Using BKS in LAMMPS, we determined the biaxial strain in the (001) plane required for the volume per atom of SiO2 (C2) to equal 17.38 Å³ within 0.03 Å³. Runs are available at -1.5, -0.75, 0, +0.75 and +1.5 % and at no other settings.

The first run was performed at 0 % and gave 17.64 Å³.
The current result was too high, and given that stretching a crystal usually gives it more volume, the appropriate next setting was -0.75 %. This run returned 17.51 Å³.
The last two results, joined by a straight line, point to about -1.50 %. A calculation at the nearest available setting, -1.5 %, gave 17.38 Å³.
The result is within the tolerance, and no further runs were needed. In total the search took three runs.